Our task is to find the biaxial strain in the (0001) plane that brings the band gap of SnSe2 (CdI2 type) to 0.79 eV, within 0.01 eV. Each trial is a calculation with G0W0@LDA, run in ABINIT 10.8.3. Before these calculations, each structure had been relaxed with PBE+D3(BJ). Not every setting can be computed. The runs are limited to -1.5, -1, -0.5 and 0 %.

We start at 0 %. The result is 0.68 eV. The opening run, at one extreme of the settings, fell short of the target. Because of this, only settings on one side are left. We try -1 % next and obtain 0.79 eV. We are now within the tolerance, and the search is complete.